### Exercise: setting the volume per atom of Hf2Nb3N5 (R-3m) by changing the pressure

In this exercise, we look for the pressure at which Hf2Nb3N5 (R-3m) has a volume per atom of 10.54 Å³, to within 0.03 Å³. The calculations use PBEsol in the unnamed code. You can only run the calculation at the following settings: 0, 5, 10 and 20 GPa.

Our first run is at 0 GPa. The result is 10.87 Å³.

So far the value is too high. Since pressure lowers the volume per atom, the next run uses 5 GPa, which gives 10.70 Å³.

Drawing a straight line through the last two results, we expect the target at about 9.7 GPa. We run at the closest available setting, 10 GPa, and get 10.54 Å³.

We are within the tolerance now, so the search stops here after three runs.